**Candidate search for a specified effective electron mass among crystals of four elements**

This search looked for a crystal among 11 crystals of four elements whose effective electron mass was 0.390 mₑ to within 0.020 mₑ. Each candidate was calculated separately with r2SCAN+D3(BJ) in GPAW. All structures used here had been relaxed beforehand with r2SCAN. Earlier calculations had already given minimum direct gap for every candidate. These values are listed below.

```
candidate           minimum direct gap (eV)
CsHgAs3O6 (R3)                         2.31
AlGa2In3P6 (Cm)                        1.41
AlGaIn2N4 (Cm)                         1.13
CsGeIBr2 (P4/mmm)                      0.55
Al6SbAs3P2 (P3m1)                      0.95
ZnAlAsS (R3m)                          1.81
Zn2Al3InO8 (R-3m)                      3.62
NaAgGeS3 (P2_1)                        1.91
LiAgGeS3 (P2_1)                        2.15
Rb2AgSbCl6 (Fm-3m)                     2.66
CsCaIBr2 (P4/mmm)                      5.02
```

Earlier results for crystals of four elements showed that those with a larger minimum direct gap mostly had a larger effective electron mass. This guided the choice of candidates.

The first candidate was NaAgGeS3, with an effective electron mass of 0.317 mₑ.

The result was below the target, so the next candidate had a larger minimum direct gap. This was CsHgAs3O6 (2.31 eV), which gave 0.998 mₑ.

The value was too high. The search moved to a smaller minimum direct gap with LiAgGeS3 (2.15 eV), which gave 0.375 mₑ.

With a result within the tolerance around the target of 0.390 mₑ, this crystal was taken as the match after three runs.